I want to find the biaxial strain in the (110) plane at which ZrW2 (cubic Laves) has a Drude plasma energy of 4.68 eV, within 0.01 eV. For this, I run PBEsol calculations in the unnamed plane-wave code. The protocol allows runs at -1, -0.5, 0, +0.5 and +1 % and at no other settings.

My first calculation is at -1 %, with a result of 4.76 eV.
Because the starting setting was already at the edge of the range and its result was too high, the search can only move in one direction. I take -0.5 % and obtain 4.74 eV.
A straight line through the last two runs reaches the target at about +1.00 %. The nearest available setting is +1 %, which gives 4.64 eV.
I estimate the target at about +0.40 % with a straight line through the previous two runs. Running at +0.5 %, the nearest setting, I obtain 4.68 eV.
The result lies within the tolerance. I end the search after four runs.